The target was a surface energy of 3.0 J/m², with a tolerance of 0.1 J/m², and the candidates were 10 films with (0001) faces. Each run used MACE-MPA-0+D3(BJ) in MACE 0.3.16 and covered a single candidate.

Before the search, we gathered the mean nearest-neighbour distance of each candidate from earlier calculations:

| candidate | crystal structure | film | mean nearest-neighbour distance (Å) |
|---|---|---|---|
| Gd2O3(0001) | P-3m1 | 17.5 Å | 2.308 |
| Si3N4(0001) | P6_3/m | 5.8 Å | 1.667 |
| GeO2(0001) | P3_221 | 7.6 Å | 1.770 |
| GaInO3(0001) | R-3 | 9.4 Å | 1.996 |
| ScInO3(0001) | R-3 | 14.4 Å | 2.077 |
| YbMg2Sb2(0001) | P-3m1 | 14.8 Å | 2.862 |
| Al2O3(0001) | R-3c | 6.5 Å | 1.783 |
| Lu2O3(0001) | P-3m1 | 11.4 Å | 2.209 |
| Mg2Pt3O8(0001) | R-3m | 14.5 Å | 2.028 |
| NaMo3Se3(0001) | P6_3/m | 4.5 Å | 2.633 |

Among films with (0001) faces, earlier results showed that the surface energy was mostly lower where the mean nearest-neighbour distance was larger. The search followed this trend.

For the first candidate, GeO2(0001), the calculation gave 1.1 J/m².

The value lay below the target, so the search moved to a smaller mean nearest-neighbour distance. For Si3N4(0001), with 1.667 Å, the calculation gave 3.0 J/m².

With the value inside the tolerance around the target of 3.0 J/m², this crystal was the answer, found after two runs.